For SiGe3 (P3m1), the biaxial strain in the (0001) plane was sought at which the in-plane stress equalled −3.202 GPa to within 0.300 GPa. The runs used Tersoff in LAMMPS 22 Jul 2025. The workflow allowed runs at -1.5, -0.75, +0.75 and +1.5 % and at no other settings.

A first calculation was made at −0.75 %. The result was −1.482 GPa.

The run left the value too high. As more stretching needs more tensile stress, the setting was moved to −1.5 %, and the result was −3.035 GPa. The tolerance was met at this point, and the search ended.